At what biaxial strain in the (110) plane does the mean nearest-neighbour distance of Ta2Cd2O7 (Fd-3m) come to 2.0566 Å, within 0.0008 Å? To answer this, we ran calculations with PBEsol in VASP 6.6.1 at a sequence of settings. Only the settings 0, +1.5, +3 and +4.5 % were available for runs, and no values between them have been computed.

The search opened with a run at +4.5 %, which gave 2.0623 Å.

Since stretching a crystal usually moves its atoms apart, and the value found so far was too high, the search shifted to +1.5 %, where the result was 2.0506 Å.

From a linear estimate based on the last two runs we expected the target at about +3.0 %, so we ran at +3 %, the closest setting available, and obtained 2.0562 Å.

That is close enough to the target of 2.0566 Å, and no further runs were needed.